**Adjusting biaxial strain in the (010) plane to set the band gap of MgAl2S4 (Pnma)**

Objective: find the biaxial strain in the (010) plane at which the band gap of MgAl2S4 (Pnma) reaches 2.823 eV within 0.020 eV. Each run is a PBEsol calculation in CP2K. Runs are available only at the following settings: 0, +0.75, +1.5 and +2.25 %.

First run: setting 0 %, result 2.986 eV. The first run used a setting at one end of the available range and gave a value above the target. Only settings on one side remain. The next run uses +0.75 % and gives 2.938 eV. From a linear estimate the target lies at about +2.55 %. At +2.25 %, the nearest available setting, the value is 2.789 eV. Since the results at +0.75 % and +2.25 % bracket the target, +1.5 % is chosen next. Result: 2.875 eV. The search ends without a setting that satisfies the tolerance. Adjacent settings +1.5 % and +2.25 % bracket the target of 2.823 eV, but both miss it by more than the tolerance. +2.25 % comes closest, with 2.789 eV. By linear interpolation, the target would be reached at about +1.95 %.